### Matching a wanted minimum direct gap within crystals of three elements

The question is which of 11 crystals of three elements has a minimum direct gap of 2.442 eV, within 0.090 eV. I calculated the minimum direct gap one candidate at a time with optB88-vdW in CP2K.

The table below lists the mean nearest-neighbour distance of every candidate, as known from earlier calculations.

| candidate | structure | mean nearest-neighbour distance (Å) |
|---|---|---|
| KBiS2 | R-3m | 2.97 |
| LiCoO2 | R-3m | 1.98 |
| HfNCl | Pmmn | 2.27 |
| Pb2SeS | P4/mmm | 3.08 |
| CaTiO3 | cubic perovskite | 2.10 |
| Sc2GeTe4 | I-4m2 | 2.91 |
| LuTaO4 | P-4m2 | 2.07 |
| HfPbO3 | cubic perovskite | 2.24 |
| HfBrN | Pmmn | 2.33 |
| InTlSe2 | I4/mcm | 2.88 |
| Si2SnN4 | P2_1/m | 1.78 |

Earlier results for crystals of three elements suggest that the minimum direct gap is mostly smaller when the mean nearest-neighbour distance is larger. That guided my choice.

I began with KBiS2. Its minimum direct gap comes out at 1.716 eV.

That is too low. The next candidate has a smaller mean nearest-neighbour distance. It is InTlSe2, at 2.88 Å, and it gives 0.688 eV.

That result for InTlSe2 goes against the trend, so the mean nearest-neighbour distance alone doesn't decide it. I continued from this point. To bring the value up, LiCoO2 is chosen for its smaller mean nearest-neighbour distance (1.98 Å). Result: 1.312 eV.

To bring the value up, Si2SnN4 is chosen for its smaller mean nearest-neighbour distance (1.78 Å). Result: 2.388 eV.

So this is the crystal I was looking for.